**Screening crystals of three elements for a target extinction coefficient at 193 nm**

Which of 8 crystals of three elements has an extinction coefficient at 193 nm of 1.038, to within 0.070? To answer this, candidates are calculated one after another with WC in Elk. The geometries were taken from an earlier relaxation with HSE06.

Values of the band gap from earlier calculations are listed below for all candidates.

```
candidate	structure	band gap (eV)
CaHF	P-43m	3.6
Mg3ZnS4	P-43m	2.8
Mg2ZnAs2	P3m1	0.5
MgSiAs2	I-42d	1.1
CaHF	half-Heusler	4.5
LaAlO3	cubic perovskite	3.5
CaHF	P4/nmm	2.5
CaHF	P4_222	3.2
```

Since earlier results for crystals of three elements show a lower extinction coefficient at 193 nm mostly where the band gap is larger, the candidates are chosen with this in view.

For MgSiAs2, the first candidate, the extinction coefficient at 193 nm comes out as 2.546. Since the result is too high, the search moves to a larger band gap. The candidate CaHF (P-43m), whose band gap is 3.6 eV, gives 1.030. It is thus the crystal that was sought, and the search ends here.